Which of 11 crystals of space group C2 has a formation energy of −0.8866 eV/atom, within 0.0900 eV/atom? We calculate the formation energy one candidate at a time with PBEsol in VASP 6.6.1. Earlier calculations give the mean nearest-neighbour distance for each candidate, as the table lists.

| candidate | mean nearest-neighbour distance (Å) |
|---|---|
| TiSnO4 | 1.8610 |
| ZnCrSi | 2.4134 |
| Sc2GaInB2N6 | 1.7007 |
| Sc2TaNbGe4O16 | 1.8303 |
| LuY3Mg2 | 3.3398 |
| ZrHfSi2Ge2 | 2.6702 |
| ZnSiSbAs | 2.4573 |
| TaNb3P4 | 2.5141 |
| Ti2TaNbMo2Si12 | 2.5299 |
| AlCuAs2P2 | 2.3261 |
| SiSnSe4 | 2.3538 |

The choice follows a trend from earlier results for crystals of space group C2: where the mean nearest-neighbour distance is larger, the formation energy is mostly higher.

We start with TaNb3P4, which gives −1.0852 eV/atom. Too low. We therefore turn to ZrHfSi2Ge2, whose mean nearest-neighbour distance is larger at 2.6702 Å, and obtain −0.6031 eV/atom. By linear estimate from the last two results, the target lies near a mean nearest-neighbour distance of 2.5784 Å. The closest remaining candidate, Ti2TaNbMo2Si12 at 2.5299 Å, gives −0.6270 eV/atom. With three runs complete, we find no crystal that meets the goal of −0.8866 eV/atom. The data and the guiding rule call for a mean nearest-neighbour distance from 2.5141 Å to 2.5299 Å, and no untried candidate lies in that window. The closest we get is −1.0852 eV/atom, for TaNb3P4.